A target maximum zone-centre phonon frequency without LO shift among crystals that contain bismuth

The task is to find, among 11 crystals that contain bismuth, one with a maximum zone-centre phonon frequency without LO shift of 170 cm⁻¹, give or take 20 cm⁻¹. Each candidate is calculated in turn with MACE-MPA-0+D3(BJ) in MACE 0.3.16. The following table shows the mean nearest-neighbour distance of each candidate. These values come from earlier calculations.

| candidate | mean nearest-neighbour distance (Å) |
|---|---|
| Sr2VBiO6 (I4/m) | 2.08 |
| LaAl2BiO6 (R32) | 2.02 |
| Li2Bi2SO3 (Imm2) | 2.25 |
| BiSbS3 (R3m) | 2.73 |
| BiSbTeSe2 (R3m) | 2.91 |
| Bi4Te3S3 (R3m) | 2.96 |
| BiSbTe3 (R3m) | 3.06 |
| Bi4Te3S3 (P2/m) | 2.87 |
| BiSb3Se6 (Cm) | 2.83 |
| Sr2TaBiO6 (C2/m) | 2.14 |
| Sr2BiAsO6 (I4/m) | 2.07 |

Earlier results for crystals that contain bismuth show a pattern. Those with a larger mean nearest-neighbour distance mostly have a lower maximum zone-centre phonon frequency without LO shift. That helps steer the search.

Starting with BiSb3Se6, we get 204 cm⁻¹. The result is too high. The next pick is Bi4Te3S3 (P2/m), with a larger mean nearest-neighbour distance of 2.87 Å. It returns 226 cm⁻¹. With Bi4Te3S3 (P2/m), the value went the wrong way. The mean nearest-neighbour distance clearly does not tell the whole story. We continue. Since the value is too high, Bi4Te3S3 (R3m) is calculated next, its mean nearest-neighbour distance (2.96 Å) being larger. The result is 263 cm⁻¹. The result for Bi4Te3S3 (R3m) moved away from the target, against the rule of thumb. So the mean nearest-neighbour distance is not all that counts. The search goes on. With the result above the target, BiSbTe3 is calculated next, as its mean nearest-neighbour distance of 3.06 Å is larger. This yields 170 cm⁻¹. That makes this crystal the answer. It took four runs to find it.